Search over share of Hf replaced by Al for a chosen linear thermal expansion coefficient at 300 K of HfB2 (P6/mmm)

For HfB2 (P6/mmm), the share of Hf replaced by Al is sought at which the linear thermal expansion coefficient at 300 K comes to 11.7 ×10⁻⁶/K (within 0.3 ×10⁻⁶/K). Calculations with PET-OMAD-S in UPET were used for this. Apart from 0, 25, 50, 75 and 100 %, no settings are accessible to the runs.

At 75 %, a value of 8.8 ×10⁻⁶/K is obtained. The value is below the target. Since a single run does not show which way to go, a second one was made at 25 %, giving 6.1 ×10⁻⁶/K. As the last step moved away from the target, a run at 100 % on the opposite side was made. It yields 11.8 ×10⁻⁶/K. The target of 11.7 ×10⁻⁶/K is thus met within tolerance, and the search stops here.

The runs are summarized in the following table, in chronological order.

| share replaced (%) | linear thermal expansion at 300 K (×10⁻⁶/K) |
|---|---|
| 75 | 8.8 |
| 25 | 6.1 |
| 100 | 11.8 |